For Al5Ni (C2/m), I look for the biaxial strain in the (001) plane that brings the volume per atom to 14.94 Å³, with a tolerance of 0.04 Å³. Each run is an r2SCAN calculation in VASP. The settings at which I am able to carry out runs are 0, +1.5, +3 and +4.5 %.

A run at 0 % comes first, and it yields 14.47 Å³. My result is too low at this point. Since stretching a crystal usually gives it more volume, the next setting should be +1.5 %. It gives 14.75 Å³. From the last two runs, a straight line suggests about +2.5 %. I take +3 %, the nearest available setting, which gives 14.97 Å³. The result is close enough to the target, so I end the search after three runs.